Calculations with PBEsol in VASP are used to find a pressure for AlIn3B2N6 (Cm). At that setting, the mean nearest-neighbour distance should equal 1.7315 Å within 0.0010 Å. The choice of setting is limited. A run can be made at 0, 2.5, 5 and 10 GPa only.

We begin at 0 GPa. The result is 1.7409 Å. The current value is too high. We recall that pressure usually brings the atoms closer together. This points to 2.5 GPa as the next setting, and the calculation gives 1.7358 Å. A straight line through the two latest results suggests about 4.6 GPa. Since 5 GPa is the nearest setting, we run there. It gives 1.7309 Å. This is within the tolerance. No further run is needed.

The following table summarises the runs. The order is that in which they were carried out.

```
pressure (GPa)  mean nearest-neighbour distance (Å)
0                                            1.7409
2.5                                          1.7358
5                                            1.7309
```